**Locating a prescribed electron affinity within films with (11-20) faces**

There are 9 films with (11-20) faces to choose from. We look for one with an electron affinity of 3.25 eV, within 0.10 eV, calculating one candidate at a time with PBE in GPAW.

The band gap of each candidate has been calculated before. The table that follows reports these results.

```
candidate,crystal structure,film,band gap (eV)
AlIn2AsP2(11-20),P3m1,6.2 Å,0.713
CaMgAl4Si4(11-20),–,"8 Å, Mg at the surface",0.146
ScAlAs2(11-20),R-3m,3.8 Å,0.890
Al2BiAs(11-20),R3m,4.3 Å,1.562
GaInSb2(11-20),R3m,6.8 Å,0.192
Cs2IF(11-20),R-3m,7.2 Å,3.242
Cd2AsCl(11-20),P3m1,4.5 Å,1.763
NaGeN(11-20),P6_3mc,4.7 Å,1.172
CaCN2(11-20),R-3m,9.3 Å,2.766
```

Among films with (11-20) faces, a larger band gap has in earlier results mostly gone together with a smaller electron affinity. The search draws on this tendency.

We begin with AlIn2AsP2(11-20), which gives 4.61 eV.

The result exceeds the target. We therefore turn to Cd2AsCl(11-20), whose band gap of 1.763 eV is larger. Its value is 3.74 eV.

Too high a result points to a crystal with a larger band gap. The choice is CaCN2(11-20), with 2.766 eV. It yields 1.58 eV.

The search ends without a match. On the results so far and the rule that guided the search, the wanted crystal should have a band gap between 1.763 eV and 2.766 eV. None of the untried candidates lies in that range. The closest result was that of Cd2AsCl(11-20), at 3.74 eV.